For CO2 (C2), we seek the biaxial strain in the (001) plane at which the density comes to 2.70 g/cm³ within 0.01 g/cm³, using PBEsol calculations in VASP. Calculations are available only at -4.5, -3, -1.5 and 0 %, so the answer must be chosen from these settings.

At 0 %, the starting point, the result is 2.64 g/cm³.

Because stretching a crystal usually lowers its density, a value that is too low calls for a move to −1.5 %. That setting gives 2.70 g/cm³.

The result is within the tolerance, which ends the search after two runs.